The Debye temperature of crystals that contain calcium and the search for a match

The search covers 15 crystals that contain calcium. The goal is a Debye temperature of 767.44 K, within 10.00 K. One by one, candidates get a rigid-ion Morse calculation in LAMMPS 22 Jul 2025. Past calculations have worked out the volume per atom for each of these crystals. The table below collects them.

```
candidate	volume per atom (Å³)
SrCaO2 (P4/nmm)	15.32
Ca2MgO3 (P-3m1)	12.24
CaZnFe4O8 (R3m)	10.90
Sr2CaO3 (P-3m1)	15.78
SrCaO2 (Pnma)	15.93
Ca4Ti2SiGeO12 (I4/mmm)	10.74
CaZrO3 (Cm)	13.36
Ba2CaSn3O9 (P-3m1)	13.68
Ca3ZnO4 (Pm-3m)	12.81
BaCaSn2O6 (P4/mmm)	13.48
Sr4CaO5 (I4/m)	16.31
Ca2ZrTiO6 (P4/mmm)	12.84
BaCaZr2O6 (Pmm2)	14.47
CaZnO2 (R-3m)	11.26
SrCaTi2O6 (Fm-3m)	11.74
```

Earlier results give a useful hint, at least for crystals that contain calcium. The volumes per atom and Debye temperatures mostly move in opposite directions. So a candidate with a larger volume per atom likely has a lower Debye temperature.

The first candidate is Sr2CaO3. Its Debye temperature comes out at 425.86 K. That is too low. So the next crystal should have a smaller volume per atom. We pick Ca4Ti2SiGeO12, with 10.74 Å³. It gives 767.88 K. This is the crystal the search was looking for.